Target: a density of states near the Fermi level of 1.42 states/eV per atom, within 0.04 states/eV per atom, among 11 crystals that contain tantalum. Each candidate is calculated in turn with MS-PBEl in VASP. The crystal structures were relaxed beforehand with r2SCAN. The mean atomic mass of each candidate is already known:

```
candidate          mean atomic mass (u)
TaSn2 (I4/mcm)                    139.5
TaWMo2P4 (Pmm2)                    85.1
TaWMoP3 (R3)                       92.3
TaWMoAs3 (R3)                     114.3
Ti2TaWSi4 (Pmm2)                   71.6
Ta5V (Cmmm)                       159.3
Zr2TaGe2 (P4/mbm)                 101.7
Ta6AlNi (Pm-3)                    146.4
TaWMo2As4 (Pmm2)                  107.0
TaWMoN3 (R3)                       83.8
Ta5Mo (Cmmm)                      166.8
```

In crystals that contain tantalum, earlier results link a higher mean atomic mass mostly to a higher density of states near the Fermi level. This trend guides which candidate comes next.

The first candidate is Ta6AlNi, with a density of states near the Fermi level of 1.33 states/eV per atom. To raise the result, Ta5V is chosen for its higher mean atomic mass of 159.3 u. It gives 1.44 states/eV per atom. This is within tolerance of the target, 1.42 states/eV per atom, so this crystal is the one sought. The search took two runs.